In this exercise, the biaxial strain in the (001) plane is varied until the mean nearest-neighbour distance of Al7InN8 (P4/mmm) lies within 0.0010 Å of 1.9801 Å. The mean nearest-neighbour distance is calculated with PBEsol in VASP 6.6.1. Runs can only be set up at the following settings: 0, +1, +2 and +3 %.

At 0 %, the first run gives 1.9965 Å. Since the starting setting was an extreme one and its result came out too high, the search can only move in one direction. Trying +2 % gives 1.9803 Å. With this, the result is within the tolerance and we stop after two runs.